# Screening films with (001) faces that contain oxygen for a target electron affinity

Search among 14 films with (001) faces that contain oxygen for an electron affinity of 1.14 eV, tolerance 0.10 eV. Method: PBE in VASP 6.6.1, one candidate per run.

From earlier calculations, the mean nearest-neighbour distance of every candidate is known. It is listed below.

```json
[
  {"candidate": "SiGeO4(001)", "crystal structure": "P2/c", "film": "9.3 Å", "mean nearest-neighbour distance (Å)": 1.727},
  {"candidate": "MgO(001)", "crystal structure": "rock salt", "film": "6.4 Å", "mean nearest-neighbour distance (Å)": 2.113},
  {"candidate": "LaLuO3(001)", "crystal structure": "P2_1/m", "film": "13.3 Å", "mean nearest-neighbour distance (Å)": 2.239},
  {"candidate": "TaNO(001)", "crystal structure": "P2_1/c", "film": "7.7 Å", "mean nearest-neighbour distance (Å)": 1.953},
  {"candidate": "Na4IrO4(001)", "crystal structure": "I4/m", "film": "7.1 Å", "mean nearest-neighbour distance (Å)": 2.097},
  {"candidate": "MgHf2O5(001)", "crystal structure": "Cmcm", "film": "15.7 Å", "mean nearest-neighbour distance (Å)": 1.986},
  {"candidate": "HfO2(001)", "crystal structure": "Pnma", "film": "6.5 Å", "mean nearest-neighbour distance (Å)": 2.040},
  {"candidate": "SrO(001)", "crystal structure": "rock salt", "film": "10.4 Å", "mean nearest-neighbour distance (Å)": 2.518},
  {"candidate": "Li2CrO3(001)", "crystal structure": "C2/c", "film": "4.7 Å", "mean nearest-neighbour distance (Å)": 1.835},
  {"candidate": "BaO2(001)", "crystal structure": "I4/mmm", "film": "13.8 Å", "mean nearest-neighbour distance (Å)": 1.899},
  {"candidate": "MgSiO3(001)", "crystal structure": "C2/m", "film": "5.6 Å", "mean nearest-neighbour distance (Å)": 1.698},
  {"candidate": "Y2ZrCdO6(001)", "crystal structure": "P2_1/c", "film": "8.6 Å", "mean nearest-neighbour distance (Å)": 2.110},
  {"candidate": "Ag2SO4(001)", "crystal structure": "Fddd", "film": "15.3 Å", "mean nearest-neighbour distance (Å)": 1.723},
  {"candidate": "Y2HfO5(001)", "crystal structure": "Cmcm", "film": "16.3 Å", "mean nearest-neighbour distance (Å)": 2.106}
]
```

In earlier results for films with (001) faces that contain oxygen, mean nearest-neighbour distance and electron affinity mostly move in opposite directions. A larger mean nearest-neighbour distance points to a smaller electron affinity. The next candidate is picked on that basis.

The first run is on SiGeO4(001). It gives 4.21 eV.

The result is above target. We move to a larger mean nearest-neighbour distance and pick LaLuO3(001) (2.239 Å). Result: 1.34 eV.

Above target. Next candidate: SrO(001), whose mean nearest-neighbour distance is larger at 2.518 Å. Result: 1.19 eV.

At 1.19 eV, SrO(001) is close enough to 1.14 eV. The search ends after three runs.